Which of 10 crystals of space group C2/m has a band gap of 2.4 eV, to within 0.2 eV? To answer this, candidates are calculated one after another with LDA in Quantum ESPRESSO 7.5. The geometries were taken from an earlier relaxation with PBEsol.

For all candidates, the mean atomic mass is available in advance, as shown below.

\begin{tabular}{lr}
\hline
candidate & mean atomic mass (u) \\
\hline
CoCu3 & 62.39 \\
SbTeSe & 109.44 \\
Li3Al2GaO6 & 20.04 \\
AlInO3 & 37.96 \\
Y2Si2O7 & 31.45 \\
Rh3Te4 & 117.02 \\
Ti2NbN3 & 38.44 \\
CdSnO3 & 55.82 \\
ZrHf2SnO8 & 57.91 \\
Ti5TaC6 & 41.03 \\
\hline
\end{tabular}

The choice of candidates is guided by earlier results for crystals of space group C2/m, in which a higher mean atomic mass mostly accompanies a smaller band gap.

Starting with Y2Si2O7, one obtains a band gap of 4.7 eV.

As the result exceeds the target, the next candidate should have a higher mean atomic mass. CoCu3, at 62.39 u, is chosen and yields 0.0 eV.

A straight line through the last two results puts the target at a mean atomic mass of about 46.59 u. Of the remaining candidates, Ti5TaC6 comes closest, at 41.03 u, and gives 0.0 eV.

This is too low, so a crystal with a lower mean atomic mass is taken next. The choice is AlInO3, with a mean atomic mass of 37.96 u, and it gives 2.5 eV.

The calculation for AlInO3 gives 2.5 eV, which meets the target. The search thus ends after four runs.